**Finding the share of C replaced by B that gives TiTa2NbC4 (P2/m) the wanted lattice parameter b**

I want to know at which share of C replaced by B the lattice parameter b of TiTa2NbC4 (P2/m) comes to 3.124 Å, within 0.001 Å. To find out, I run PBEsol calculations in VASP. The settings at which I am able to carry out runs are 0, 6.25, 12.5 and 25 %.

The first run, at 12.5 %, gives 3.132 Å.

The value so far is too high, but I do not yet know which way to go. A second run at 6.25 % gives 3.124 Å.

The result is close enough to the target, so I end the search after two runs.